The target is a longitudinal speed of sound of 6.1 km/s, within 0.1 km/s. The candidates are 10 crystals of two elements. Each is calculated in turn with r2SCAN in GPAW 26.7.0. The table gives the volume per atom for each candidate. These values come from earlier calculations.

| candidate | volume per atom (Å³) |
|---|---|
| Ge7C (P-43m) | 19.81 |
| Si5Ge3 (P-43m) | 21.14 |
| Ge3C (P-4m2) | 16.97 |
| CoSi (P2_13) | 10.63 |
| AlPd (CsCl type) | 14.29 |
| PdTe (NiAs type) | 21.70 |
| SiGe (zinc blende) | 21.45 |
| LiBr (wurtzite) | 25.34 |
| Cd2Ge (antifluorite) | 23.04 |
| PdTe (zinc blende) | 26.77 |

For crystals of two elements, volumes per atom and longitudinal speeds of sound mostly move in opposite directions in earlier results. So a larger volume per atom points to a lower longitudinal speed of sound. The choice follows this rule.

The first calculation is for Ge7C. It yields 5.5 km/s.

The result lies below the target. So we move to a smaller volume per atom. Ge3C, with 16.97 Å³, gives 6.1 km/s.

This crystal is the one we were looking for. The search ends.